## Finding the biaxial strain in the (001) plane that gives Mg3CdO4 (Pm-3m) a chosen strain normal to the plane

The task is to find the biaxial strain in the (001) plane that brings the strain normal to the plane of Mg3CdO4 (Pm-3m) to 0.85 %, within 0.20 %. Each run is a PBEsol calculation in VASP. Only the settings -2, -1, +1 and +2 % are open to us.

We begin at +2 %. The result is -1.50 %.

At this point the value is too low. A known fact helps here: a crystal that is stretched in a plane usually gets thinner across it. It points the search toward +1 %. The value for +1 % is -0.77 %.

Fitting a straight line to the last two runs gives about -1.2 %. So the next run is at -1 %. It gives 0.81 %.

That result is close enough to the target of 0.85 %. The search stops here.